## Search among crystals that contain indium for a given minimum direct gap

Target: a minimum direct gap of 1.066 eV, within 0.050 eV, among 10 crystals that contain indium. Calculations run one candidate at a time, with LDA in GPAW. Structures were relaxed beforehand with PBEsol. The mean atomic mass is already known for every candidate and is listed below.

| candidate | mean atomic mass (u) |
|---|---|
| InTl2Br3 (Cmmm) | 127.2 |
| Ga3InP4 (Cm) | 56.0 |
| InAlSb2 (Cm) | 96.3 |
| VInC2 (R3m) | 47.4 |
| InCd2AgS4 (Pmn2_1) | 72.0 |
| AlInCu2Te4 (I-4) | 97.4 |
| ScGa4InN6 (Cm) | 43.6 |
| ScInN2 (P2/m) | 46.9 |
| AlIn3P4 (P3m1) | 61.9 |
| In2SiGeO7 (Cm) | 40.2 |

For crystals that contain indium, earlier calculations found a smaller minimum direct gap mostly where the mean atomic mass is higher. The next candidate is picked on that basis. A first calculation for ScInN2 gives 1.298 eV. Since the value is too high, Ga3InP4 is tried next for its higher mean atomic mass of 56.0 u. It gives 1.069 eV. This is the crystal sought, and the search ends.